We want to know the pressure at which FeS2 (Pnnm) has a lattice parameter a of 4.247 Å, to within 0.006 Å. The runs below were done with PET-OMAD-S in UPET. Results can be looked up for the settings 0, 5, 10 and 15 GPa, but not for any intermediate setting.

The search begins with a run at 10 GPa. The result is 4.282 Å. We know that pressure usually shortens the lattice parameters. With the value too high, the next run uses 15 GPa and gives 4.244 Å. With this result the target of 4.247 Å is met, and the search ends.